# Cr3Se4 (C2/m): volume per atom as controlled by strain along [010] under uniaxial stress

Target: a volume per atom of 20.226 Å³ ± 0.010 Å³ for Cr3Se4 (C2/m). The setting varied is strain along [010] under uniaxial stress, and each run is a PET-OMat-S calculation in UPET. The available settings are limited to -0.8, 0, +0.8 and +1.6 %.

Starting at 0 %, the value obtained is 20.069 Å³.

The value so far is too low. Since stretching a crystal usually gives it more volume, the next run used +1.6 %, which gave 20.223 Å³.

The value is accepted, being within the tolerance, and the search ends.